The question in this section is which of 11 crystals that contain gallium has a Young's modulus of 48.63 GPa, to within 6.00 GPa. The Young's modulus was calculated one candidate at a time with LDA in SIESTA 5.4.2. For each of the candidates, the volume per atom is known from previous calculations. These values are given below.

```
candidate          volume per atom (Å³)
GaInAs2 (P3m1)                    25.19
AlGaPN (Pmm2)                     14.86
GaInBiAs (R3m)                    29.43
LiGa (Fd-3m)                      14.05
NaGa2AgSe4 (I-4)                  24.73
GaAuTe2 (I-42d)                   29.18
Ga3As2P (I-4m2)                   21.52
LiGa2Ni (Heusler)                 11.97
Ga2CoRu (Heusler)                 12.27
GaInN2 (P3m1)                     13.16
Ga2TeSe (P-6m2)                   26.60
```

For crystals that contain gallium, earlier results suggest that a larger volume per atom usually goes with a lower Young's modulus. This trend helped to decide which candidate to try next.

The first candidate is GaInAs2, and its Young's modulus comes out as 84.41 GPa.

As this is too high, a crystal with a larger volume per atom was needed, and GaAuTe2, at 29.18 Å³, gives 51.16 GPa.

This lies close enough to the target of 48.63 GPa, so the search ended with this crystal after two runs.